Finding the biaxial strain in the (100) plane that gives HfSn3S8 (C2/m) a target mean nearest-neighbour distance

Calculations with r2SCAN+D3(BJ) in VASP are used to find out at which biaxial strain in the (100) plane the mean nearest-neighbour distance of HfSn3S8 (C2/m) equals 2.5633 Å, to within 0.0007 Å. The set of settings for which runs can be carried out is fixed to 0, +0.5, +1 and +1.5 %.

The search starts at +0.5 %, where the result is 2.5590 Å. Because stretching a crystal usually moves its atoms apart, and the value so far is too low, the workflow moves to +1.5 %. This run gives 2.5682 Å. The last two results define a straight line that reaches the target at about +0.97 %. Since the closest setting available is +1 %, the next run uses it and gives 2.5636 Å. The search is complete after three runs, because this value is within the tolerance.

The table below lists every run described above, in the order in which it was made.

```
strain (%)  mean nearest-neighbour distance (Å)
0.5                                      2.5590
1.5                                      2.5682
1                                        2.5636
```